Finding a crystal with a set formation energy among crystals that contain gallium

There are 11 candidates, all crystals that contain gallium. The goal is a formation energy of −0.488 eV/atom, with a tolerance of 0.030 eV/atom. Calculations use PBE in VASP 6.6.1, one crystal at a time. The mean atomic mass of all candidates is already at hand:

| candidate | structure | mean atomic mass (u) |
|---|---|---|
| AlGaSbAs | Pmm2 | 73 |
| AlGaCu2S4 | I-4 | 44 |
| TaGaSe4 | Cmmm | 94 |
| NbGaO4 | Pmc2_1 | 38 |
| Al6GaSb7 | R3m | 77 |
| Al3GaIn4N8 | Cm | 45 |
| MgVGa2 | P-43m | 54 |
| Cr3GaN | Pm-3m | 48 |
| GaIn5N6 | Pmm2 | 61 |
| ZrMn6Ga2Sn4 | P6/mmm | 80 |
| GaIn3As3P | Pm | 84 |

Earlier results cover crystals that contain gallium. In these, the formation energy is mostly higher where the mean atomic mass is higher. The search uses this as a guide. Candidate one is AlGaCu2S4. Result: −0.697 eV/atom. This undershoots. The search turns to MgVGa2, whose mean atomic mass is higher at 54 u. The result is 0.209 eV/atom. The linear estimate calls for a mean atomic mass near 46 u. The closest remaining candidate is Al3GaIn4N8, with 45 u. The result is −0.452 eV/atom. The search ends without a match. Based on the results so far and the rule that guided the search, the wanted crystal should have a mean atomic mass between 44 u and 45 u. No untried candidate falls in that range. The closest result was that of Al3GaIn4N8, at −0.452 eV/atom.